## Finding a chosen density of states near the Fermi level among crystals that contain nitrogen

Which of 11 crystals that contain nitrogen has a density of states near the Fermi level of 0.119 states/eV per atom, within 0.020 states/eV per atom? The density of states near the Fermi level is calculated for one candidate at a time. The calculations use rSCAN in GPAW 26.7.0. The geometries were not relaxed in this step. They had been relaxed with PBE before.

The table below shows the known mean atomic mass of each candidate.

| candidate | structure | mean atomic mass (u) |
|---|---|---|
| Ga2PN | P3m1 | 46 |
| Ga2AsN | P3m1 | 57 |
| RuW3N4 | P3m1 | 89 |
| MoN | WC type | 55 |
| WN | WC type | 99 |
| W3MoN4 | P3m1 | 88 |
| TaNbN2 | P-6m2 | 75 |
| WN | wurtzite | 99 |
| InN | WC type | 64 |
| B4SbN3 | P-43m | 26 |
| ZrN | rock salt | 53 |

Earlier results for crystals that contain nitrogen show a trend. Those with a higher mean atomic mass mostly have a higher density of states near the Fermi level. This guides the choice.

WN (WC type) is calculated first. The result is 0.513 states/eV per atom. This lies above the target. A lower mean atomic mass should help. InN is taken next, with a mean atomic mass of 64 u. The result is 0.105 states/eV per atom. This is the crystal we were looking for.